The task is to find the biaxial strain in the (0001) plane at which CdNiO2 (R-3m) has a density of 7.373 g/cm³, within 0.020 g/cm³. The calculations are carried out with PBE+U in SIESTA. Calculations are possible at -1.2, 0, +1.2 and +2.4 %, but not at any setting in between.

We start at 0 %, which gives 7.327 g/cm³. The current value is too low, and stretching a crystal usually lowers its density. This points towards -1.2 %, where the result is 7.428 g/cm³. Neither -1.2 % nor 0 % gives a result within the tolerance, even though the target of 7.373 g/cm³ lies between them and they are adjacent settings. The closest result is that of 0 %, namely 7.327 g/cm³, and a linear estimate places the target at about -0.5 %.